# Point defects in crystals that contain scandium: selecting by defect formation energy

Question: which of 14 point defects in crystals that contain scandium has a defect formation energy of 1.910 eV, within 0.300 eV? The defect formation energy is calculated with PBEsol in VASP, one candidate at a time. The table lists the outward shift of the neighbours of each candidate. The values come from earlier calculations.

| candidate | crystal structure | defect | mean outward shift of neighbours (Å) |
|---|---|---|---|
| Sc2InN3 | P2_1/m | N vacancy (next to 1 In and 5 Sc), cell of 23 atoms | 0.04 |
| ScAl5N6 | Cm | N vacancy (site 1 of 6), cell of 35 atoms | −0.03 |
| YSc5N6 | P2/m | N vacancy (site 3 of 4), cell of 23 atoms | 0.06 |
| ScRuB | P-62m | B vacancy (9-fold site), cell of 26 atoms | 0.03 |
| ScAlIn2N4 | C2/m | Al-on-In antisite, cell of 32 atoms | −0.15 |
| YSc2Al2N5 | R3m | Sc vacancy (site 1 of 2), cell of 39 atoms | 0.12 |
| YSc3In2N6 | Amm2 | N vacancy (next to 2 In, 3 Sc and 1 Y), cell of 23 atoms | 0.00 |
| ScAl2GaN4 | Pm | N vacancy (next to 3 Al and 1 Ga), cell of 31 atoms | 0.03 |
| Sc2Ni2BiSb | R3m | Ni-on-Sc antisite (10-fold site), cell of 24 atoms | −0.01 |
| ScInCu2O4 | R-3m | Cu-on-In antisite, cell of 32 atoms | −0.08 |
| Sc3InN4 | I4/mmm | Sc vacancy (site 1 of 2), cell of 31 atoms | 0.14 |
| ScAl2BiO6 | R3 | Bi vacancy, cell of 39 atoms | 0.09 |
| Sc2BC2 | I4/mmm | B-on-C antisite, −0.75% biaxial strain in the (001) plane, cell of 25 atoms | 0.12 |
| Mg2Sc | P6_3/mmc | Sc vacancy, cell of 23 atoms | −0.02 |

Among point defects in crystals that contain scandium, earlier results link the two properties. When the outward shift of the neighbours is larger, the defect formation energy is mostly higher. The choice follows this.

The search begins with the N vacancy in Sc2InN3, whose defect formation energy is 3.346 eV.

Too high. Next comes a crystal with a smaller outward shift of the neighbours, the N vacancy in YSc3In2N6 (0.00 Å). Result: 2.324 eV.

The last two results define a straight line. It meets the target near an outward shift of the neighbours of −0.02 Å. Closest left: the Sc vacancy in Mg2Sc, at −0.02 Å, giving 1.800 eV.

This is the crystal that was sought.